Tuning the density of Ti6CN5 (C2/m) by biaxial strain in the (100) plane

The biaxial strain in the (100) plane is sought at which the density of Ti6CN5 (C2/m) comes to 5.19 g/cm³, within 0.01 g/cm³. The density is calculated with MACE-MPA-0 in MACE 0.3.16. Restriction: the setting is limited to -1, 0, +1 and +2 %.

Starting at 0 %: 5.34 g/cm³.

The value is too high. Given that stretching a crystal usually lowers its density, the appropriate next setting is +1 %. The run with +1 % gives 5.26 g/cm³.

The linear estimate is about +1.9 %, and the nearest setting available is +2 %. It gives 5.19 g/cm³.

This is within the tolerance, and the search ends.